# TiNi4GeO8 (F-43m): density against biaxial strain in the (111) plane

At which biaxial strain in the (111) plane does the density of TiNi4GeO8 (F-43m) reach 5.67 g/cm³, within 0.01 g/cm³? Calculations with PBEsol in VASP 6.6.1 answer this. The choice of setting is limited to 0, +0.75, +1.5 and +2.25 %.

First run: 0 %. Result: 5.75 g/cm³. The current value is too high. Physics tells us that stretching a crystal usually lowers its density. This points to +0.75 %, which gives 5.71 g/cm³. A straight line through the last two runs reaches the target at about +1.50 %. The nearest available setting is +1.5 %. It gives 5.67 g/cm³. This is within the tolerance. The search ends.

Here are all the runs, in the order in which they were made.

```
strain (%)  density (g/cm³)
0                      5.75
0.75                   5.71
1.5                    5.67
```